Calculations with PBE, performed in Quantum ESPRESSO, are used to find the share of Si replaced by Ge that brings the volume per atom of Si3N4 (I-43d) to 10.1 Å³ within 0.1 Å³. Runs can be carried out at 0, 16.7, 66.7, 83.3 and 100 % and at no other settings.

A first run at 83.3 % gives 11.3 Å³. The result exceeds the target. The direction of change cannot be inferred from one run alone, so a second run is made at 66.7 %. It gives 11.0 Å³. A straight line through the last two results reaches the target at about 17 %. The nearest available setting, 16.7 %, gives 10.1 Å³. Since the deviation from 10.1 Å³ is within the tolerance, this setting was accepted and the search was terminated after three runs.